We search 12 crystals that contain ruthenium for a mean nearest-neighbour distance of 1.983 Å, with a tolerance of 0.030 Å. Candidates are calculated one by one using PBEsol in VASP 6.6.1. The mean atomic mass of every candidate is already known and is listed below.

\begin{tabular}{lrr}
\hline
candidate & structure & mean atomic mass (u) \\
\hline
NiRuSi & half-Heusler & 62.62 \\
SrZnRuO4 & I4mm & 45.44 \\
TiRuSb & half-Heusler & 90.23 \\
CoRu2 & P6\_3/mmc & 87.02 \\
RuBiO3 & R3c & 71.61 \\
NbAgRu2 & Heusler & 100.73 \\
Ru3Sn2 & R-3m & 108.13 \\
Ir3Ru7 & P3m1 & 128.42 \\
Co2CuRu & C2/m & 70.62 \\
TiRuSb2O6 & C2/m & 48.85 \\
CuRu2 & P4/mmm & 88.56 \\
Pd2Pt3RuSi3 & Amm2 & 109.27 \\
\hline
\end{tabular}

Earlier results for crystals that contain ruthenium show that those with a higher mean atomic mass mostly have a larger mean nearest-neighbour distance. This guides the choice of the next candidate. The search begins with TiRuSb, which gives 2.635 Å. We need a lower value and therefore a lower mean atomic mass. The next candidate, TiRuSb2O6 (48.85 u), yields 1.992 Å. This crystal meets the target of 1.983 Å, and the search stops here.